Choosing the share of Ag replaced by Cu for a wanted longitudinal speed of sound of Ag (fcc)

Aim: find the share of Ag replaced by Cu at which Ag (fcc) has a longitudinal speed of sound of 4.571 km/s, within 0.050 km/s, using PET-MAD-S 1.6 in UPET. Settings are limited to 0, 25, 62.5, 75 and 100 %.

At 25 %, the first run gives 3.948 km/s. Too low. One run gives no direction, so the second is at 75 %, giving 4.366 km/s. Drawing a straight line through the last two results puts the target near 100 %. The closest available setting is 100 %, which gives 4.554 km/s. With this result inside the tolerance, the search is complete.

For reference, here are all runs described above, in the order they were made:

| share replaced (%) | longitudinal speed of sound (km/s) |
|---|---|
| 25 | 3.948 |
| 75 | 4.366 |
| 100 | 4.554 |